# Finding the biaxial strain in the (010) plane at which ZrHfO4 (P2_1/m) reached a chosen density

The task was to find the biaxial strain in the (010) plane that brought the density of ZrHfO4 (P2_1/m) to 8.307 g/cm³, within 0.020 g/cm³. Each run was a PBE calculation done in CP2K 2026.2. We could only run calculations at -1.2, 0, +1.2 and +2.4 %, so we limited the search to these settings.

As a starting point we chose 0 %. The result was 8.182 g/cm³. We were too low at this stage. Since stretching a crystal usually lowers its density, we moved to -1.2 %, on the side that should correct this. That run gave 8.302 g/cm³. This was within the tolerance, so the search stopped here.